### Which of the crystals of space group P3m1 has the wanted maximum zone-centre phonon frequency without LO shift

The target is a maximum zone-centre phonon frequency without LO shift of 348.6 cm⁻¹, with a tolerance of 30.0 cm⁻¹. The candidates are 15 crystals of space group P3m1. The maximum zone-centre phonon frequency without LO shift comes from PBE calculations in GPAW, one crystal at a time.

Earlier calculations give the volume per atom of each candidate. They are listed below.

```
candidate	volume per atom (Å³)
ZnCd3Te2Se2	31.0
InAlN2	13.2
Zn2TeSe	26.4
AlTlAsP	25.7
Cd4TeSeS2	29.2
GaAlSb2	30.0
GePb2C	25.7
ZnSiN2	10.8
Cd3HgSeS3	27.1
ZnSnSeS	29.1
AlInBiAs	31.0
AlBiAsP	28.4
CaAl2SiPb	24.5
MoSi3C4	11.1
HgPbSe2	35.4
```

For crystals of space group P3m1, the maximum zone-centre phonon frequency without LO shift mostly falls as the volume per atom rises. Earlier results show this. The choice of the next candidate follows it. Starting with MoSi3C4 gives 818.1 cm⁻¹. The result is above the target. The next candidate should have a larger volume per atom. AlTlAsP, at 25.7 Å³, gives 356.6 cm⁻¹. The crystal meets the target. No further candidates are needed.